One at a time, 8 crystals of three elements are calculated with PBE+D3(BJ) in VASP until one gives an effective hole mass of 1.0 mₑ within 0.1 mₑ. The structures used here come from relaxations with PBE.

From earlier calculations, the minimum direct gap of every candidate is already known and is given in the following table.

| candidate | minimum direct gap (eV) |
|---|---|
| InCu7O4 (C2/m) | 0.7 |
| K5Sr2P3 (Fmmm) | 0.4 |
| Zn3Cd5Te8 (Cm) | 0.7 |
| Cd5Pb3Te8 (Cm) | 1.1 |
| Al4AsP3 (R3m) | 2.3 |
| SnSiO4 (C222_1) | 3.0 |
| AlBiO3 (R-3c) | 2.7 |
| SiCO4 (C222_1) | 6.3 |

Among crystals of three elements, a larger minimum direct gap has mostly gone with a larger effective hole mass in earlier results. The choice of candidates follows this trend.

We begin with Al4AsP3, obtaining 0.3 mₑ. A larger minimum direct gap is needed, and SnSiO4 (3.0 eV) is calculated next, returning 3.9 mₑ. From a straight line through the two latest points, the target lies near a minimum direct gap of 2.4 eV. We calculate AlBiO3, at 2.7 eV, and obtain 1.0 mₑ. This identifies the crystal sought, which concludes the search.